We want the biaxial strain in the (001) plane at which InP (zinc blende) has a minimum direct gap of 1.23 eV, to within 0.01 eV, and we find it with GLLB-SC calculations in GPAW. The atomic positions and cell shapes come from an earlier relaxation with PBEsol. The possible settings are -1.5, -0.75, 0, +0.75 and +1.5 %. Runs at other values are not an option.

The first run, at 0 %, gives 1.46 eV. That lies above the target. To see which way to go, a second run is made at +1.5 %, and it gives 1.23 eV. With this result inside the tolerance, the search is complete after two runs.